Finding the share of Se replaced by S that gives CdSe (wurtzite) the wanted lattice parameter c

We look for the share of Se replaced by S that gives CdSe (wurtzite) a lattice parameter c of 6.959 Å, within 0.020 Å. Each run is a PBEsol calculation in ABINIT 10.8.3. The available settings are 0, 25, 50, 75 and 100 %. No other values can be used.

The search starts at 50 %, with a result of 6.865 Å. The result is below the target. To find the direction, we run at 0 %. This gives 7.023 Å. From the last two runs, a straight line points to about 20 %. We use 25 %, the nearest available setting. The result is 6.946 Å. The result is within the tolerance. The search is done.